# Search over pressure for a set density in ZnNi2Ge (Heusler)

For ZnNi2Ge (Heusler), the pressure is varied until the density comes within 0.02 g/cm³ of 8.80 g/cm³. All runs use PBE in the unnamed plane-wave code. Calculations can be run at 0, 1.5, 3 and 6 GPa and at no other settings.

Starting at 0 GPa gives a value of 8.63 g/cm³.

So far the result is too low. Since pressure raises the density, the search moves to 3 GPa. The value there is 8.79 g/cm³.

This lies close enough to the target of 8.80 g/cm³. The search stops after two runs.